The task is to find the pressure at which the volume per atom of IrSn2 (fluorite) reaches 21.031 Å³, within 0.030 Å³. Calculations with PBEsol in GPAW answer it. Settings are fixed in advance. They are 0, 1, 2 and 4 GPa, and runs are possible at these only.

The first run is at 0 GPa. It gives 21.209 Å³. The value so far is too high. It is known that pressure lowers the volume per atom. The next setting is therefore 2 GPa. It gives 20.900 Å³. The last two runs define a straight line. It meets the target near 1.2 GPa. The run is made at 1 GPa, the nearest setting, and gives 21.051 Å³. This is within the tolerance. The search ends.

This table repeats each run described above. The rows keep the original order.

\begin{tabular}{lr}
\hline
pressure (GPa) & volume per atom (Å³) \\
\hline
0 & 21.209 \\
2 & 20.900 \\
1 & 21.051 \\
\hline
\end{tabular}